Target: an elastic constant C11 of 97 GPa, within 10 GPa. Candidates: 11 crystals that contain beryllium. Method: PET-OMAD-S in UPET, one calculation per candidate.

For every candidate, earlier calculations provide the volume per atom, listed below.

| candidate | volume per atom (Å³) |
|---|---|
| MgBe3 (P-6m2) | 11.496 |
| BeS (zinc blende) | 14.169 |
| Be5Pt (F-43m) | 8.748 |
| Be2TeSe (I-42d) | 19.361 |
| ZnBeCd4Te4Se2 (P3m1) | 29.175 |
| LiBeSb (P4/nmm) | 17.437 |
| Hf2Be2AlSb (P-6m2) | 16.122 |
| ZnBeCdTe3 (P3m1) | 27.986 |
| MgZnBeTe3 (P3m1) | 27.642 |
| Be2Pb2As3P (R3m) | 22.383 |
| TaBeSi (P6_3/mmc) | 12.679 |

Among crystals that contain beryllium, a larger volume per atom has mostly gone with a lower elastic constant C11 in earlier results. That is used here to pick candidates.

For the first candidate, TaBeSi, the calculated elastic constant C11 is 349 GPa.

That is too high, so a crystal with a larger volume per atom is next: ZnBeCd4Te4Se2, whose volume per atom is 29.175 Å³. It gives 59 GPa.

A straight line through the last two results puts the target at a volume per atom of about 27.013 Å³. Of the crystals left, MgZnBeTe3 comes nearest, at 27.642 Å³, and gives 75 GPa.

That is too low, so a crystal with a smaller volume per atom is next: Be2Pb2As3P, whose volume per atom is 22.383 Å³. It gives 101 GPa.

That is a match, which ends the search after four runs.